### Worked example: choosing from crystals of three elements by mean nearest-neighbour distance

Which of 12 crystals of three elements has a mean nearest-neighbour distance of 1.948 Å, to within 0.030 Å? The mean nearest-neighbour distance is calculated with PBE in the unnamed code, one candidate at a time.

Each candidate's mean atomic mass is available in advance, and the values are set out below.

| candidate | structure | mean atomic mass (u) |
|---|---|---|
| Ti6Ga2B | P-62m | 48.61 |
| RbLi2Au3 | P-3m1 | 115.04 |
| CoCu2O3 | Pmmn | 39.00 |
| Ga2InN3 | P6_3mc | 49.38 |
| NbMo3O8 | P2/m | 42.40 |
| NdCuO2 | I4_1/amd | 59.95 |
| GeSn2C | P-4m2 | 80.52 |
| SiGe2Sn | P-4m2 | 73.01 |
| HgReO3 | cubic perovskite | 86.96 |
| CdSO4 | Pmn2_1 | 34.74 |
| MgZn2Se3 | Pmm2 | 65.33 |
| ZnSiBi2 | R3m | 127.86 |

Previous results for crystals of three elements suggest that a higher mean atomic mass generally accompanies a larger mean nearest-neighbour distance. The choice of candidate is guided by this.

We begin with SiGe2Sn, and its mean nearest-neighbour distance is found to be 2.516 Å. To bring the value down, we move to CdSO4, whose mean atomic mass of 34.74 u is lower. Its result is 1.624 Å. Drawing a straight line through the two most recent results, we expect the target near a mean atomic mass of 48.64 u. The closest remaining candidate is Ti6Ga2B, at 48.61 u, which yields 2.537 Å. A straight line through the last two results puts the target at a mean atomic mass of about 39.66 u. Of the candidates left, CoCu2O3 (39.00 u) comes nearest, and it gives 1.940 Å. With this result we have found the crystal sought, and the search ends.